The question here is which of 9 films with (100) faces has an electron affinity of 3.641 eV, to within 0.090 eV. I calculated the electron affinity of the candidates one after another with HSE06@PBE, using GPAW. The crystal structures were relaxed beforehand with PBE.

The following table gives the previously calculated band gap for each candidate.

```
candidate	crystal structure	film	band gap (eV)
CsLiTeO4(100)	I-4	6.0 Å	4.920
Si3Pb2C5(100)	C2	7.5 Å	0.617
AlIn2As3(100)	I-4m2	6.4 Å	0.928
AlIn2AsP2(100)	Imm2	8.3 Å	2.105
AlGa2As3(100)	Imm2	10.2 Å	1.496
ZrSiO4(100)	I-4m2	7.5 Å	4.849
ZrO2(100)	I4_1/amd	8.1 Å	5.737
Al5P4N(100)	Imm2	5.6 Å	1.172
AlIn2N3(100)	Cmc2_1	10.3 Å	1.789
```

Earlier results for films with (100) faces show that those with a larger band gap mostly have a smaller electron affinity. I used this trend to guide the choice of candidates.

I started the search with AlIn2As3(100), whose electron affinity came out as 4.423 eV. The result lies above the target, which calls for a larger band gap. I took AlIn2AsP2(100), at 2.105 eV, and its calculation gave 3.643 eV. This crystal is therefore the one I was looking for.